Step by step: reaching a chosen lattice parameter b in LiLuRhSb (F-43m) by changing the share of Li replaced by Na

We want to find the share of Li replaced by Na at which LiLuRhSb (F-43m) has a lattice parameter b of 4.663 Å, allowing 0.006 Å either way. Each run is a calculation with r2SCAN in the unnamed plane-wave code. Runs are available at 0, 33.3, 66.7 and 100 % and at no other settings.

The first run, at 66.7 %, gives 4.703 Å. The value is above the target, but a single run does not show the direction. A second run at 0 % gives 4.620 Å. A linear estimate from the last two runs points to about 35 %. The nearest setting available is 33.3 %, and there the result is 4.660 Å. This lies within the tolerance, so we are done.